Calculations with rSCAN in VASP, made for one candidate at a time, are to find which of 8 crystals of space group P6_3/mmc that contain oxygen has a minimum direct gap of 5.94 eV, within 0.07 eV. The geometries come from an earlier relaxation with PBE. The mean atomic mass of each candidate is already known and is listed below.

<table>
<tr><th>candidate</th><th>mean atomic mass (u)</th></tr>
<tr><td>SiO2</td><td>20.0</td></tr>
<tr><td>MgO</td><td>20.2</td></tr>
<tr><td>ScInO3</td><td>41.6</td></tr>
<tr><td>GeO2</td><td>34.9</td></tr>
<tr><td>BaSnO3</td><td>60.8</td></tr>
<tr><td>ScGaO3</td><td>32.5</td></tr>
<tr><td>ScBiO3</td><td>60.4</td></tr>
<tr><td>SnO2</td><td>50.2</td></tr>
</table>

Earlier results for crystals of space group P6_3/mmc that contain oxygen show that those with a higher mean atomic mass mostly have a smaller minimum direct gap. This relation guides the choice among the candidates.

ScGaO3 is taken first, with a result of 3.37 eV.

The value falls short of the target, so the search moves to a lower mean atomic mass, taking SiO2 (20.0 u). Its result is 5.97 eV.

The value matches 5.94 eV within the tolerance, so this is the crystal sought.